Finding the biaxial strain in the (110) plane for a set density in Sn5Te3SeS (I4mm)

The search varies the biaxial strain in the (110) plane until the density of Sn5Te3SeS (I4mm) matches 5.543 g/cm³ within 0.020 g/cm³, using PBE in VASP 6.6.1. Runs are possible at 0, +1, +2 and +3 % only.

A first run at +2 % returns 5.651 g/cm³.

The current value is too high. It is known that stretching a crystal usually lowers its density. This points the search to +3 %, and the run there gives 5.550 g/cm³. The run at +3 % meets the target of 5.543 g/cm³ with 5.550 g/cm³, after two runs in all.